**Picking one of the crystals that contain tin by its transverse speed of sound**

Which of 15 crystals that contain tin has a transverse speed of sound of 2.3 km/s, within 0.1 km/s? The transverse speed of sound is calculated with SevenNet-0 in SevenNet, one candidate at a time. Earlier calculations give the following values of volume per atom for the candidates.

| candidate | structure | volume per atom (Å³) |
|---|---|---|
| SnPb6Se7 | R-3 | 29.81 |
| CaCu2Sn2 | C2/m | 21.64 |
| BaGa3Sn2 | P-3m1 | 26.90 |
| Al3InSn2O8 | Cm | 13.87 |
| SnSiO4 | Pc | 18.52 |
| Ti2NbSnO8 | Imm2 | 11.62 |
| Si5Sn2C | P-42m | 20.07 |
| BaCaSn2O6 | Amm2 | 14.09 |
| Sn4BiSb3O14 | R-3m | 13.72 |
| MgZnSn4O10 | Amm2 | 13.59 |
| Sn4AsP3 | Pm-3m | 22.38 |
| BaHf2SnO6 | Pmm2 | 14.76 |
| BaCaSn2O6 | Fm-3m | 14.10 |
| Si3GeSn6 | Cm | 29.58 |
| Sc9In2SnB3 | P-3m1 | 20.62 |

For crystals that contain tin, earlier results suggest that volume per atom and transverse speed of sound move in opposite directions: a larger volume per atom usually means a lower transverse speed of sound. This is how the candidates are chosen.

The search begins with MgZnSn4O10, whose transverse speed of sound is 3.0 km/s. The result is too high. We move to a crystal with a larger volume per atom, SnSiO4 (18.52 Å³), which gives 2.3 km/s. So this crystal meets the target 2.3 km/s, and no further candidates need to be checked.